Out of 9 crystals that contain silicon, which one has an effective hole mass of 0.45 mₑ, within 0.08 mₑ? We calculate effective hole mass one candidate at a time with PBE in Quantum ESPRESSO.

Here is the band gap of each candidate, from earlier calculations:

```json
[
  {"candidate": "HfSi6C7 (R3m)", "band gap (eV)": 1.1},
  {"candidate": "Si11Ge (P-4m2)", "band gap (eV)": 0.6},
  {"candidate": "Hf4Ni4Si3Ge (P-43m)", "band gap (eV)": 0.7},
  {"candidate": "TiSi3C4 (P3m1)", "band gap (eV)": 1.0},
  {"candidate": "ZrSiO4 (I4_1/amd)", "band gap (eV)": 4.6},
  {"candidate": "CaSiGe2S5 (Cm)", "band gap (eV)": 0.5},
  {"candidate": "SiSn3C4 (P-43m)", "band gap (eV)": 1.6},
  {"candidate": "La3AgSiS7 (P6_3)", "band gap (eV)": 2.0},
  {"candidate": "Zr2SiSnO8 (I-4m2)", "band gap (eV)": 3.4}
]
```

For crystals that contain silicon, a larger band gap has mostly gone with a larger effective hole mass in earlier results, so that's a useful guide here.

1. Our first calculation is for Hf4Ni4Si3Ge, and it gives 0.58 mₑ.
2. Since the result is above the target, we pick CaSiGe2S5 with its smaller band gap of 0.5 eV. That gives 0.45 mₑ.

That's within the tolerance of the target, so we have found our crystal.